Screening crystals of four elements by effective hole mass

Among 10 crystals of four elements, we look for an effective hole mass of 0.544 mₑ, with a tolerance of 0.060 mₑ. The effective hole mass is calculated with PBEsol in Quantum ESPRESSO, one crystal after another. Here are the minimum direct gaps of the candidates, from calculations done before.

```
candidate           minimum direct gap (eV)
TaNbAg2O6 (R-3)                       1.515
VZn2BO6 (R3)                          2.661
Al2InAs2P (I-4m2)                     1.165
MgZn2CdO4 (Ima2)                      0.890
Al3Ga2BN6 (Cm)                        3.067
Tl2SnPbI6 (P4/mmm)                    0.443
MgZrAl2O6 (P4/mmm)                    2.666
YSc3B2N6 (Cm)                         2.280
ZrHfN2O (Cm)                          2.017
Sc2Ga3BiN6 (P3m1)                     1.595
```

In earlier results for crystals of four elements, a larger minimum direct gap usually came with a larger effective hole mass. The search makes use of this.

1. The search begins with Tl2SnPbI6. Its calculated effective hole mass is 0.045 mₑ.
2. This is too low, so we go to a crystal with a larger minimum direct gap: MgZn2CdO4, whose minimum direct gap is 0.890 eV. It gives 0.565 mₑ.

The search ends here, since this crystal is the one sought.